Calculations with B3LYP in VASP are used to determine the pressure at which InP (zinc blende) reaches a minimum direct gap of 1.935 eV, allowing a deviation of 0.010 eV. The calculations start from crystal structures that had already been relaxed with PBEsol. Calculations are available only at 0, 1, 2 and 3 GPa, so the answer can be given only in terms of these settings.

The first run, at 3 GPa, gives 2.013 eV.

With the first run at one end of the range producing a value that was too high, only settings lying on one side were left to examine. Of these, 1 GPa came next, and the result was 1.844 eV.

A linear estimate from the two latest runs gives about 2.1 GPa for the target, and the nearest available setting, 2 GPa, produces 1.932 eV.

No further calculation is required, as this result already lies within the tolerance.